## Searching crystals of three elements for a wanted mean nearest-neighbour distance

Which of 9 crystals of three elements has a mean nearest-neighbour distance of 2.702 Å, within 0.030 Å? We calculate the mean nearest-neighbour distance with r2SCAN in GPAW, one candidate at a time. Here is the mean atomic mass of each candidate, known before the search begins.

```
candidate  structure  mean atomic mass (u)
ScAlO3           R3c                  24.0
InAgSe2     I4_1/amd                  95.2
ZrNb5N6         Cmmm                  53.3
KTaO3           Pnma                  53.6
LaOs4As12       Im-3                 105.8
Ru4Si3C           R3                  62.6
Ta3VC4         Pm-3m                  80.2
MgCu2S2       I4/mmm                  43.1
TiTaSi        P3_212                  85.6
```

Earlier results for crystals of three elements show that those with a higher mean atomic mass mostly have a larger mean nearest-neighbour distance as well. We use this to guide the choice among the candidates.

1. The first candidate is ZrNb5N6, and its mean nearest-neighbour distance comes out at 2.184 Å.
2. Too low. The next candidate should have a higher mean atomic mass, so we pick InAgSe2, with 95.2 u, and get 2.754 Å.
3. From a straight line through the previous two results, the target should sit at a mean atomic mass near 91.4 u. The best match left is TiTaSi, whose mean atomic mass is 85.6 u, and it gives 2.711 Å.

This crystal matches the target of 2.702 Å, so the search ends after three runs.